## Locating a desired Fermi velocity among crystals that contain sulfur

Here the aim was a Fermi velocity of 11.739 ×10⁵ m/s, within 0.300 ×10⁵ m/s, among 12 crystals that contain sulfur. Each candidate was calculated in turn at the PBE level in GPAW 26.7.0. Below, the candidates are listed together with their mean nearest-neighbour distance, taken from earlier calculations.

```json
[
  {"candidate": "ScTaS2 (P-3m1)", "mean nearest-neighbour distance (Å)": 2.56},
  {"candidate": "AsS (rock salt)", "mean nearest-neighbour distance (Å)": 2.68},
  {"candidate": "HfS (rock salt)", "mean nearest-neighbour distance (Å)": 2.58},
  {"candidate": "ZnPbSeS (P4/mmm)", "mean nearest-neighbour distance (Å)": 2.84},
  {"candidate": "NaVS2 (R3m)", "mean nearest-neighbour distance (Å)": 2.56},
  {"candidate": "ZrWS2 (Pmm2)", "mean nearest-neighbour distance (Å)": 2.53},
  {"candidate": "LiVS2 (P-3m1)", "mean nearest-neighbour distance (Å)": 2.48},
  {"candidate": "HgSnTeS (P4/mmm)", "mean nearest-neighbour distance (Å)": 2.93},
  {"candidate": "FeS (zinc blende)", "mean nearest-neighbour distance (Å)": 2.15},
  {"candidate": "NaS (CsCl type)", "mean nearest-neighbour distance (Å)": 2.95},
  {"candidate": "TiCrS2 (P-3m1)", "mean nearest-neighbour distance (Å)": 2.44},
  {"candidate": "AuSbS2 (C2/m)", "mean nearest-neighbour distance (Å)": 2.64}
]
```

For crystals that contain sulfur, earlier results indicate that the Fermi velocity is mostly higher where the mean nearest-neighbour distance is larger. This served as a guide in the search.

Starting with FeS, we obtain a Fermi velocity of 4.295 ×10⁵ m/s. The result falls short of the target. Moving to a larger mean nearest-neighbour distance, we calculated AsS (2.68 Å) and obtained 11.754 ×10⁵ m/s. This crystal is therefore the one sought, and the search ended after two runs.